To establish the biaxial strain in the (100) plane at which the band gap of Lu2AsPO8 (I-4m2) equaled 4.456 eV to within 0.020 eV, a series of PBE calculations was run in CP2K 2026.2. The geometries were taken from an earlier relaxation with PBEsol. Only the settings -1.6, -0.8, 0, +0.8 and +1.6 % were available for the calculations.

At +0.8 %, the initial run resulted in 4.140 eV. The value so far was too low, so a second calculation was performed at -0.8 % to determine the direction. This gave 4.349 eV. Drawing a straight line through the last two points gave an estimate of about -1.62 %. The nearest available setting was -1.6 %, which gave 4.454 eV. The result was accordingly accepted as matching the target of 4.456 eV, and the search was stopped.